Identifying a candidate with the required electron affinity among films that contain oxygen

Among 12 films that contain oxygen, one is sought whose electron affinity equals 1.87 eV to within 0.10 eV. Calculations with HSE06@PBE in GPAW 26.7.0 are made for a single candidate at a time. Each structure had already been relaxed with r2SCAN, and these calculations were performed on the resulting geometries.

The candidates and their band gap, as obtained in earlier calculations, are tabulated below.

\begin{tabular}{lrrr}
\hline
candidate & crystal structure & film & band gap (eV) \\
\hline
Zn3SO2(110) & Cmc2\_1 & 5.1 Å & 3.40 \\
LaOF(0001) & R-3m & 13.4 Å & 5.92 \\
LiHC2O2(010) & P-1 & 4.7 Å & 4.45 \\
SiO2(110) & rutile & 8.9 Å & 5.68 \\
PbSO3(010) & P2\_1/m & 5.4 Å & 4.44 \\
NaSbO3(11-20) & R-3 & 5.3 Å & 4.03 \\
ZrSO(100) & P4/nmm & 3.6 Å & 3.30 \\
GeSnO4(100) & I-4m2 & 5.8 Å & 2.96 \\
BeO(001) & P4\_2/mnm & 8.1 Å & 7.07 \\
YAsO4(110) & I4\_1/amd & 10.0 Å & 5.54 \\
ZrO2(100) & P4\_2/nmc & 3.6 Å & 5.41 \\
SiGeO4(110) & I4\_1md & 8.6 Å & 4.96 \\
\hline
\end{tabular}

Among films that contain oxygen, a larger band gap has mostly gone with a smaller electron affinity in earlier results. This trend is used to choose which candidate to try.

A first calculation, for Zn3SO2(110), returns 3.98 eV. Since the result is above the target, ZrO2(100) is chosen next for its larger band gap of 5.41 eV. Its result is 1.89 eV. With this the search is complete after two runs: this is the crystal required.